### Looking for the right density of states near the Fermi level among crystals that contain scandium

We have 10 crystals that contain scandium and want the one with a density of states near the Fermi level of 0.233 states/eV per atom, allowing 0.040 states/eV per atom. The density of states near the Fermi level is calculated with PBE in VASP 6.6.1 for one candidate at a time.

The following table shows the mean nearest-neighbour distance for all candidates, known from earlier calculations.

| candidate | mean nearest-neighbour distance (Å) |
|---|---|
| Sc2Pb (P6_3/mmc) | 3.0170 |
| Sc2CN (P4/mmm) | 2.2969 |
| ScCd2Ru (Heusler) | 2.8988 |
| ScVSi2 (Pmc2_1) | 2.4924 |
| ScAgC2 (P4/nmm) | 1.8098 |
| Sc2AlBi3 (P-6m2) | 3.0130 |
| ScCo4Si (P-6m2) | 2.4308 |
| ScAu2 (cubic Laves) | 2.9165 |
| ScAl2 (cubic Laves) | 2.8369 |
| ScAg (CsCl type) | 2.9778 |

Earlier results tell us something useful here: among crystals that contain scandium, the density of states near the Fermi level is mostly higher when the mean nearest-neighbour distance is larger. The choice of candidates follows this trend.

Our first run is for ScCd2Ru, which gives 1.187 states/eV per atom. The value is too high, so we choose Sc2CN, which has a smaller mean nearest-neighbour distance of 2.2969 Å. The calculation gives 0.441 states/eV per atom. The result is above the target. We therefore pick a crystal with a smaller mean nearest-neighbour distance, ScAgC2 (1.8098 Å), and get 0.219 states/eV per atom. This lies within the tolerance of the target, so we have found our crystal.